The question is which biaxial strain in the (0001) plane brings the volume per atom of AlIn3O6 (R3) to 11.748 Å³, with a tolerance of 0.020 Å³. It is answered with PBE calculations in VASP 6.6.1. Results can be obtained for -1.6, -0.8, 0, +0.8 and +1.6 %, and for no setting in between or beyond.

At 0 %, the first calculation gives 11.969 Å³. The last result is too high. Given that stretching a crystal usually gives it more volume, the search moves to -1.6 %. This setting yields 11.752 Å³. This meets the target within the tolerance. The search ends after two runs.